## Finding the biaxial strain in the (100) plane that gives NaMnPO4 (Pnma) a chosen volume per atom

Using r2SCAN in the unnamed plane-wave code, we vary the biaxial strain in the (100) plane for NaMnPO4 (Pnma) until its volume per atom comes to 11.763 Å³, within 0.008 Å³. The set of possible settings is limited to -1.5, -1, -0.5 and 0 %.

At 0 %, the first result is 11.816 Å³. So far the result is too high, and stretching a crystal usually gives it more volume. That points to −1 % as the next setting. It gives 11.703 Å³. A straight line through the two latest results hits the target at about −0.47 %. The closest setting is −0.5 %, with a result of 11.759 Å³. This is within the tolerance, so the search ends here.